# Finding the thickness of a film with (001) faces at which CoNi (Pmmn) reaches a target mean nearest-neighbour distance

At which thickness of a film with (001) faces does CoNi (Pmmn) attain a mean nearest-neighbour distance of 2.4018 Å within 0.0050 Å? I address this question with PBEsol in Quantum ESPRESSO. For this question I was limited to 4.3, 8.5, 12.8 and 17.1 Å.

At 4.3 Å, the first calculation yields 2.2961 Å. I began at an extreme of the setting range and obtained a value below the target. That left settings on one side only, and I continued with 12.8 Å, which yielded 2.3868 Å.

The change was in the right direction yet too small. I move further, to 17.1 Å, and obtain 2.3996 Å. This matches the target of 2.4018 Å within the tolerance, so I stopped the search after three runs.